Among 11 crystals that contain aluminium, we look for a shear modulus of 30.2 GPa, within 2.0 GPa, and run EAM in LAMMPS on one candidate at a time.

Previous calculations supply the volume per atom for each candidate, listed here.

```
candidate,structure,volume per atom (Å³)
AlCu2Ag2,Immm,15.21
Al2Co3Ni2Cu3,Pm,12.18
AlCoAg,P3m1,14.93
Al2Cu,I4/mmm,13.43
Al5Ag3,P4/mmm,16.71
Al2CoNi,I4/mmm,11.52
AlCoNiPt,Pmmm,12.99
Al5CoNi4,P4/m,11.43
TiAl2Ag,R3m,17.14
AlNi2W,Heusler,13.71
TiTaAlMo,F-43m,17.51
```

The search draws on earlier results for crystals that contain aluminium, in which the shear modulus is mostly lower where the volume per atom is larger.

For AlCoNiPt, the first candidate, we obtain a shear modulus of 46.2 GPa. The result exceeds the target. We therefore pick AlCoAg, whose volume per atom is larger at 14.93 Å³, and obtain 46.5 GPa. Contrary to the rule of thumb, AlCoAg takes the value further from the target. The volume per atom alone does not decide the outcome, and we continue. Since the value lies above the target, we choose a larger volume per atom and calculate Al5Ag3 (16.71 Å³), which gives 28.7 GPa. This crystal is the one the search looks for, so it ends here.